### Finding the biaxial strain in the (0001) plane that gave Si5GeSnC5 (R3) a set strain normal to the plane

Calculations with PBE in GPAW were used to find the biaxial strain in the (0001) plane that brought the strain normal to the plane of Si5GeSnC5 (R3) to 0.212 %, within 0.040 %. Only the settings -2, -1, +1 and +2 % were available for runs.

Started at +1 %. Result: −0.203 %. Result too low. Because a crystal that is stretched in a plane usually gets thinner across it, the search moved to −2 %, which returned 0.445 %. Fitting a straight line to the last two runs gave about −0.9 %. The closest setting on hand, −1 %, was run next and gave 0.214 %. That met the target within the tolerance. The search was closed after three runs.